For Ni4SiGe3 (Pmn2_1), the aim was to find the strain along [001] under uniaxial stress at which the density came to 7.649 g/cm³, to within 0.008 g/cm³. This was done by calculations with r2SCAN, using VASP 6.6.1. No settings other than -3, -1.5, 0, +1.5 and +3 % could be used for the runs.

The search began at 0 %, where the value came out at 7.711 g/cm³.
Because stretching a crystal usually lowers its density, and the value up to this point was too high, +1.5 % was taken as the next setting. It yielded 7.674 g/cm³.
A linear estimate from the last two runs placed the target near +2.5 %. The run was made at the nearest available setting, +3 %, and gave 7.648 g/cm³.
It fell within the tolerance, so the search stopped at this point.